The question is which of 15 crystals that contain tellurium has a maximum zone-centre phonon frequency without LO shift of 1299 cm⁻¹, to within 20 cm⁻¹. The maximum zone-centre phonon frequency without LO shift is calculated for one candidate at a time with PET-OMat-S in UPET.

Each candidate's mean atomic mass is already on hand and is given in the table below.

```
candidate   structure  mean atomic mass (u)
Ni2AgTe4       spinel                   105
Cu6TeS5          P3m1                    56
Tl2GeTe         I-42d                   152
ZnGaInTe4         I-4                   109
P2TeO8           Pnnm                    29
Be4CdTeS4         R3m                    40
Zn2HgTe2Se       P3m1                   111
Sr2MnTeO6        I4/m                    45
GeSn4Te5         R-3m                   119
InTe        rock salt                   121
SnPb2TeS2        Imm2                   121
InAsTeS2         Imm2                    76
FeCo2Te4         C2/m                    98
AgInTe2       P-42_1m                   119
Cd4HgTe5          I-4                   129
```

Previous results suggest that, for crystals that contain tellurium, the maximum zone-centre phonon frequency without LO shift is mostly lower where the mean atomic mass is higher. Candidates are picked with this in mind.

1. The first candidate is Ni2AgTe4, and its maximum zone-centre phonon frequency without LO shift comes out as 217 cm⁻¹.
2. Too low. Moving to a lower mean atomic mass, we try P2TeO8 (29 u), which gives 1290 cm⁻¹.

This crystal is the one sought, and the search ends.